To find a crystal among 16 crystals that contain selenium whose minimum direct gap is 1.33 eV, within 0.04 eV, we run rev-vdW-DF2 calculations in VASP for one candidate at a time. The table below lists the volume per atom of each candidate, taken from earlier calculations.

| candidate | structure | volume per atom (Å³) |
|---|---|---|
| Ga2SeS | Imm2 | 23.380 |
| WMo2Se6 | P3m1 | 20.565 |
| In8Te2Se3S3 | Cm | 30.302 |
| In3Se2S | Cm | 28.751 |
| GeSnSe2 | Pmn2_1 | 25.427 |
| Hf3Se2S4 | P3m1 | 22.898 |
| Pb2TeSe | P4/nmm | 32.034 |
| GaSe | P6_3/mmc | 25.019 |
| Hf2Se3S | Pm | 24.175 |
| GeSn3Se4 | Pm | 26.304 |
| TiSn3Se4S4 | P-3m1 | 23.692 |
| SnPbSeS | Amm2 | 26.520 |
| GeBi2Se4 | R3m | 27.268 |
| Zn3Se2S | P4/nmm | 21.420 |
| Sb2Te2Se | R3m | 30.621 |
| Ga2InTeSe2 | Cm | 28.489 |

Since earlier results for crystals that contain selenium show that a larger volume per atom mostly goes with a smaller minimum direct gap, this trend serves as a guide in the search.

1. A first calculation for SnPbSeS yields a minimum direct gap of 0.68 eV.
2. Since the result is too low, we move to Zn3Se2S, whose volume per atom of 21.420 Å³ is smaller. Its result is 1.57 eV.
3. From a linear estimate based on the last two candidates, a volume per atom of about 22.795 Å³ should meet the target. The nearest remaining crystal is Hf3Se2S4, with 22.898 Å³, and its result is 1.30 eV.

That settles the search: this crystal is the one that was looked for.